Here the search runs over 14 films that contain germanium. The aim is an ionisation energy of 5.94 eV, within 0.10 eV, and each candidate is calculated separately with PBE in VASP 6.6.1. For each candidate, the mean nearest-neighbour distance is already known from previous calculations, and the table below gathers them.

| candidate | crystal structure | film | mean nearest-neighbour distance (Å) |
|---|---|---|---|
| Ge2PbTe3(11-20) | – | 13 Å, Pb at the surface | 2.911 |
| Si3GeSnC3(11-20) | P3m1 | 8.5 Å | 1.957 |
| Sr3Cd3Ge3Te8Se4(100) | – | 13 Å, Se at the surface | 2.705 |
| MgGeN2(010) | Pna2_1 | 6.7 Å | 1.872 |
| GeSnO4(100) | Cmmm | 6.5 Å | 1.911 |
| Ge2SiN4(010) | P2_1/m | 4.6 Å | 1.742 |
| Si2GeSnC2(010) | Cm | 7.0 Å | 1.979 |
| ZnGeP2(110) | I-42d | 7.8 Å | 2.320 |
| Si4GePb(11-20) | P3m1 | 8.1 Å | 2.411 |
| Ge2Sb2Te5(010) | Cm | 6.1 Å | 2.769 |
| HfGeO4(10-10) | P6_3mc | 5.2 Å | 1.784 |
| MgGeO3(001) | C2/c | 10.3 Å | 1.806 |
| GePb3C2(11-20) | P3m1 | 8.0 Å | 2.324 |
| GeSnN2(010) | Ima2 | 3.9 Å | 1.883 |

Among films that contain germanium, a larger mean nearest-neighbour distance has mostly gone together with a lower ionisation energy in earlier results, and the search makes use of this.

1. Starting with MgGeN2(010), we find an ionisation energy of 5.42 eV.
2. Too low. Following the rule of thumb, we choose Ge2SiN4(010), whose mean nearest-neighbour distance of 1.742 Å is smaller, and find 6.00 eV.

With this, the crystal that matches the target of 5.94 eV has been found.